# Selection of a crystal with a given band gap from crystals that contain fluorine

Among 11 crystals that contain fluorine, one with a band gap of 8.89 eV ± 0.30 eV is to be found. r2SCAN+D4 calculations in the unnamed code are made for one candidate at a time. The table below gives the known mean atomic mass of every candidate.

```
candidate,structure,mean atomic mass (u)
InF3,R-3c,43.0
SnF4,I4/mmm,38.9
TaF5,C2/m,46.0
LiF,zinc blende,13.0
KF,rock salt,29.0
CuF2,rutile,33.8
SiF4,I-43m,20.8
PbF2,fluorite,81.7
KHF2,I4/mcm,19.5
SrF2,fluorite,41.9
CuF2,P2_1/c,33.8
```

The candidates were chosen with the help of a trend seen in earlier results for crystals that contain fluorine: where the mean atomic mass is higher, the band gap is mostly smaller.

The first candidate is CuF2 (P2_1/c), for which 0.72 eV is obtained. The result is below the target. LiF, whose mean atomic mass is lower (13.0 u), is calculated next, and 8.70 eV is obtained. This crystal matches the target of 8.89 eV within the tolerance and is taken as the result of the search.